We search 14 films with (11-20) faces that contain sulfur for an ionisation energy of 6.10 eV within 0.04 eV, running revPBE in GPAW 26.7.0 for one candidate after another. The geometries used here were relaxed with PBE in a separate step. For each candidate, the band gap is already known from previous calculations:

| candidate | crystal structure | film | band gap (eV) |
|---|---|---|---|
| Zn3CdS4(11-20) | – | 8 Å, S at the surface | 2.355 |
| Zn3CdSe2S2(11-20) | P3m1 | 10.0 Å | 1.814 |
| Mg2Zn8Te5S5(11-20) | – | 8 Å, Te at the surface | 2.396 |
| MgHgS2(11-20) | R3m | 4.1 Å | 2.668 |
| ZnCdSeS(11-20) | P3m1 | 8.2 Å | 1.985 |
| Zn6Cd2TeS7(11-20) | – | 8 Å, Te at the surface | 2.322 |
| MgPbSeS(11-20) | R3m | 8.1 Å | 2.000 |
| MgZn4S5(11-20) | – | 8 Å, S at the surface | 2.752 |
| NaYS2(11-20) | R-3m | 8.0 Å | 2.538 |
| ZnS(11-20) | wurtzite | 7.7 Å | 2.740 |
| Mg2Zn8Se5S5(11-20) | – | 8 Å, Se at the surface | 2.553 |
| ZnCdHgS3(11-20) | P3m1 | 8.2 Å | 1.509 |
| CdS(11-20) | wurtzite | 4.2 Å | 2.567 |
| Cd2SeS(11-20) | R-3m | 7.9 Å | 0.332 |

For films with (11-20) faces that contain sulfur, earlier results link a larger band gap to a higher ionisation energy in most cases. This trend guides which candidate is tried next.

For Cd2SeS(11-20), the first candidate, the calculated ionisation energy is 5.09 eV. The value falls short. Zn3CdSe2S2(11-20), with a larger band gap of 1.814 eV, is tried next and gives 5.67 eV. The result is below the target. We move to a larger band gap and try NaYS2(11-20) (2.538 eV), which gives 4.95 eV. For NaYS2(11-20), the result moved the wrong way. The band gap is evidently not the only factor. Since the value is too low, we choose MgZn4S5(11-20), whose band gap is larger at 2.752 eV. The result is 6.15 eV. A linear estimate from the last two results points to a band gap near 2.743 eV. The closest remaining candidate is ZnS(11-20), at 2.740 eV, with a result of 6.15 eV. Above the target, so the search turns to a smaller band gap. CdS(11-20), at 2.567 eV, yields 6.09 eV. With this result, the sought crystal is found and the search is complete.